Formation energy across crystals that contain niobium: looking for a match to the target

Using r2SCAN in GPAW, the formation energy was calculated for one candidate at a time, to find which of 11 crystals that contain niobium reaches −0.66 eV/atom, within 0.03 eV/atom. The table lists the mean nearest-neighbour distance of the candidates, as obtained in earlier calculations.

```json
[
  {"candidate": "TaNbRe2", "structure": "C2/m", "mean nearest-neighbour distance (Å)": 2.74},
  {"candidate": "NbHg", "structure": "Pmma", "mean nearest-neighbour distance (Å)": 2.90},
  {"candidate": "Ti3NbSi4", "structure": "Pmmm", "mean nearest-neighbour distance (Å)": 2.60},
  {"candidate": "Zr2NbN3", "structure": "P-6", "mean nearest-neighbour distance (Å)": 2.18},
  {"candidate": "Nb2GaC", "structure": "P6_3/mmc", "mean nearest-neighbour distance (Å)": 2.34},
  {"candidate": "TiNb3Al2Rh6", "structure": "P-3m1", "mean nearest-neighbour distance (Å)": 2.57},
  {"candidate": "TiTa2Nb2Ru5", "structure": "P4/mmm", "mean nearest-neighbour distance (Å)": 2.69},
  {"candidate": "YNb5VSn6", "structure": "Cmm2", "mean nearest-neighbour distance (Å)": 2.90},
  {"candidate": "Ta3NbC4", "structure": "Pmmm", "mean nearest-neighbour distance (Å)": 2.22},
  {"candidate": "NbAu", "structure": "P4/nmm", "mean nearest-neighbour distance (Å)": 2.85},
  {"candidate": "TaNbCN", "structure": "P4/mmm", "mean nearest-neighbour distance (Å)": 2.21}
]
```

Among crystals that contain niobium, a larger mean nearest-neighbour distance has mostly gone with a higher formation energy in earlier results, and the search uses this.

1. The first candidate is TaNbRe2, whose formation energy comes out at −0.22 eV/atom.
2. Since the value is too high, the next candidate should have a smaller mean nearest-neighbour distance. That is TiNb3Al2Rh6, at 2.57 Å, and it yields −0.66 eV/atom.

The search is finished: this is the crystal that was sought, found after two runs.